The question is at which isotropic strain the pressure of YB6 (Pm-3m) reaches -17.0 GPa, within 2.0 GPa. We answer it with PBEsol calculations in the unnamed code. In this protocol, the allowed settings are fixed to -4.03, -2.23, +1.73 and +3.64 %. Intermediate settings cannot be run.

The first run, at +1.73 %, gives -8.3 GPa.

Known from physics: compressing the lattice raises the pressure. With the current value too high, the search moves to +3.64 % and obtains -15.7 GPa. The result is within the tolerance, which completes the search. In total we made two runs.